The question here is which of 8 crystals of two elements has a maximum zone-centre phonon frequency without LO shift of 330 cm⁻¹, within 10 cm⁻¹. We calculate the maximum zone-centre phonon frequency without LO shift for one candidate at a time, using LDA in VASP 6.6.1. Below are the candidates together with their known mean atomic mass.

\begin{tabular}{lr}
\hline
candidate & mean atomic mass (u) \\
\hline
MnPd (CsCl type) & 80.68 \\
MgSc (CsCl type) & 34.63 \\
ScPt3 (Cu3Au type) & 157.55 \\
ZrS2 (CdI2 type) & 51.78 \\
Ti2O3 (R-3c) & 28.75 \\
ZrO2 (rutile) & 41.07 \\
SnS2 (Fd-3m) & 60.94 \\
Be2Si (antifluorite) & 15.37 \\
\hline
\end{tabular}

In crystals of two elements, as earlier results show, the maximum zone-centre phonon frequency without LO shift mostly decreases as the mean atomic mass becomes higher. This served as our guide in the search.

We start with ScPt3, which gives 238 cm⁻¹.

Since the value is too low, the next choice is MnPd, with a lower mean atomic mass of 80.68 u. Its result is 216 cm⁻¹.

Here the result for MnPd went against the trend in mean atomic mass, moving away from the target. We take this into account and continue. To bring the value up, we take ZrS2, which has a lower mean atomic mass (51.78 u). This gives 327 cm⁻¹.

This crystal is the one the search was after. Finding it took three runs in total.